A search over the isotropic strain for a chosen pressure of Sn (diamond)

The question here is which isotropic strain brings the pressure of Sn (diamond) to -1.6 GPa within 0.2 GPa, and we address it with PBE in the unnamed code. Because the runs could be performed only at -5.14, -1.86, -0.31, +1.21 and +1.72 %, the search for the wanted value is restricted to these settings.

At +1.21 %, the initial run gives -1.2 GPa.

The value so far was too high. Because compressing the lattice raises the pressure, the next run used +1.72 %, which gave -1.6 GPa.

The result falls within the tolerance, which ends the search after two runs.